Among 9 crystals that contain magnesium, we look for one that reaches a band gap of 5.346 eV, within 0.200 eV, calculating each candidate with PBE+D3(BJ) in Quantum ESPRESSO 7.5. The following table collects the formation energy of the candidates, as earlier calculations give it.

<table>
<tr><th>candidate</th><th>formation energy (eV/atom)</th></tr>
<tr><td>MgSn5O6 (Pmm2)</td><td>-1.4578</td></tr>
<tr><td>MgAl2Se2S2 (R-3m)</td><td>-1.1337</td></tr>
<tr><td>Mg3Au (P6_3/mmc)</td><td>-0.3783</td></tr>
<tr><td>MgS (rock salt)</td><td>-1.6183</td></tr>
<tr><td>Mg3Bi2 (P-3m1)</td><td>-0.2140</td></tr>
<tr><td>MgSn5O6 (Pm)</td><td>-1.4652</td></tr>
<tr><td>CaMg3Cl8 (C2/m)</td><td>-2.1290</td></tr>
<tr><td>Mg2BrCl3 (P3m1)</td><td>-1.9380</td></tr>
<tr><td>Mg3ZnSe4 (Pm-3m)</td><td>-1.0687</td></tr>
</table>

Among crystals that contain magnesium, a higher formation energy mostly goes with a smaller band gap, as earlier results show. The search uses this to choose its candidates. The first candidate, MgSn5O6 (Pmm2), gives 0.185 eV. Since the value is too low, we choose CaMg3Cl8, with a lower formation energy of -2.1290 eV/atom. The calculation gives 5.270 eV. The crystal thus fulfils the condition, and the search ends after two runs.